The goal is to find, among 8 crystals of space group Cm, a crystal whose minimum direct gap is 2.302 eV to within 0.030 eV. The minimum direct gap was computed with revPBE in SIESTA, candidate by candidate. Before these calculations, the structures had been relaxed with PBE, which is another method.

These are the candidates, along with their mean atomic mass, which is already known:

```
candidate   mean atomic mass (u)
Y2AlBN4                     34.0
Y2ScBN4                     36.2
Zn2Al3GaO8                  29.2
Ga3AlN4                     36.5
ScZn2Al3O8                  27.5
Zn2Al3InO8                  32.5
B6PN5                       13.8
ZrTi3O8                     30.2
```

What helps here is that, in earlier results for crystals of space group Cm, a higher mean atomic mass has mostly come with a smaller minimum direct gap. So the mean atomic mass can guide which one to check.

Starting with ScZn2Al3O8, the calculated minimum direct gap is 3.016 eV.

Too high. Moving to a higher mean atomic mass, the next candidate is Y2ScBN4 (36.2 u), which gives 1.839 eV.

Drawing a straight line through the previous two points, the target should be near a mean atomic mass of 32.8 u. The nearest remaining candidate is Zn2Al3InO8, at 32.5 u, which gives 2.306 eV.

It's within the tolerance, so this is the one. Total: three runs.